Screening crystals that contain cadmium by maximum zone-centre phonon frequency without LO shift

We search among 15 crystals that contain cadmium for one with a maximum zone-centre phonon frequency without LO shift of 537.6 cm⁻¹ within 20.0 cm⁻¹, computing one candidate at a time with PET-OMat-S in UPET 0.3.1. Each candidate comes with a known mean atomic mass, as listed here:

| candidate | mean atomic mass (u) |
|---|---|
| KNbCdWO6 (F-43m) | 52.42 |
| Al2Cd (CdI2 type) | 55.46 |
| CdCu3O4 (Pm) | 45.88 |
| ErYCdAg (F-43m) | 119.11 |
| MgCdGe2O4 (R3m) | 43.25 |
| LiCdN (half-Heusler) | 44.45 |
| Cd3CoNi3Ag (P4mm) | 85.01 |
| Zn2Cd2TeSe3 (Fmm2) | 90.01 |
| CdSnS2 (Pmmm) | 73.81 |
| ZnCdCu2O4 (Cm) | 46.11 |
| CdHgS2 (P-4m2) | 94.28 |
| CdCuS2 (R3m) | 60.02 |
| CdCuGe2P4 (I-4) | 55.64 |
| Mg2ZnCdO4 (R-3m) | 36.30 |
| CdCu2SnSe3S (Cm) | 78.40 |

Among crystals that contain cadmium, a higher mean atomic mass has mostly gone together with a lower maximum zone-centre phonon frequency without LO shift in earlier results, and the search makes use of this.

For Mg2ZnCdO4, the first candidate, we obtain a maximum zone-centre phonon frequency without LO shift of 595.9 cm⁻¹.

Since the result is too high, we go to a higher mean atomic mass: LiCdN, at 44.45 u, gives 314.6 cm⁻¹.

A straight line through the two latest results points to a mean atomic mass near 37.99 u. Of the candidates left, MgCdGe2O4 (43.25 u) fits best. It gives 524.6 cm⁻¹.

The result lies within the tolerance. We take this crystal as the answer and end the search.